TaNbO4 (Pmmm): the strain along [010] under uniaxial stress for a given mean nearest-neighbour distance

The question is which strain along [010] under uniaxial stress brings the mean nearest-neighbour distance of TaNbO4 (Pmmm) to 2.022 Å within 0.001 Å. It is answered by runs with r2SCAN in VASP 6.6.1. Runs are possible only at -2.4, -1.2, 0, +1.2 and +2.4 %.

At 0 %, the first calculation gives 2.006 Å. So far the value is too low. It is known that stretching a crystal usually moves its atoms apart. This points to +1.2 % as the next setting. The result is 2.013 Å.

By a straight line through the last two results, the target lies at about +2.7 %. The nearest setting available is +2.4 %. There the result is 2.022 Å. This matches the target of 2.022 Å within the tolerance. The search stops here.